This section determines which thickness of a film with (0001) faces brings the band gap of BeF2 (P3_121) to 6.90 eV within 0.01 eV, using PBE in GPAW 26.7.0. Before these calculations, all structures were relaxed with r2SCAN. Calculations are available only at 7, 8.7, 10.4 and 12.2 Å.

The search starts at 10.4 Å, where the result is 6.85 eV. This is too low, and a single run does not show which direction raises it, so a second run is made at 7 Å. It gives 6.99 eV.

With the target bracketed by 7 Å and 10.4 Å, the next calculation uses 8.7 Å, yielding 6.90 eV. With this result inside the tolerance, the search is complete.